# Search over strain along [001] under uniaxial stress for the wanted transverse strain of Zr2CN (P4/mmm)

We want the strain along [001] under uniaxial stress at which the transverse strain of Zr2CN (P4/mmm) comes to −0.23 %, give or take 0.05 %, and we are finding it with LDA in the unnamed plane-wave code. We can carry out the calculations at -3, -1.5, +1.5 and +3 %, and at no other settings.

We started at −3 % and got 0.54 %.

Our current value is too high, and a crystal that is stretched in one direction usually shrinks across it. That tells us which side to search, so the next setting was +1.5 %, giving −0.24 %.

That result falls inside the tolerance, which completes the search.